# Searching crystals that contain tantalum for a wanted mean nearest-neighbour distance

Using VASP with PBEsol, candidates from 10 crystals that contain tantalum are calculated one by one until the mean nearest-neighbour distance matches 2.72 Å within 0.03 Å.

Below, the known mean atomic mass of each candidate is listed:

```
candidate         mean atomic mass (u)
Ta3WMo4N4 (P4mm)                 97.21
ZrTaV2N4 (R-3m)                  53.76
Lu3TaO7 (C222_1)                 74.35
TiTaGe2 (Pmm2)                   93.52
HfTaMo4 (Cmmm)                  123.87
Ta3Nb3P4N2 (P1)                  81.12
Ta2SiC (R-3m)                   100.50
HfTaC2 (P-4m2)                   95.87
Ta2CN (P-3m1)                    96.98
TaNbO5 (Cm)                      50.55
```

Earlier results for crystals that contain tantalum show that those with a higher mean atomic mass mostly have a larger mean nearest-neighbour distance, and this guides the choice. As a first candidate, Ta3Nb3P4N2 gives 2.38 Å. The result is too low, so the search moves to a higher mean atomic mass. For Ta2SiC, with 100.50 u, the value is 2.31 Å. Contrary to the rule of thumb, the result for Ta2SiC lies further from the target, which shows that mean atomic mass is not all that matters. We carry on. Since the result is too low, we pick a crystal with a higher mean atomic mass, namely HfTaMo4 (123.87 u), and get 2.73 Å. Since the result lies within the tolerance, the search is over and this crystal is the one sought.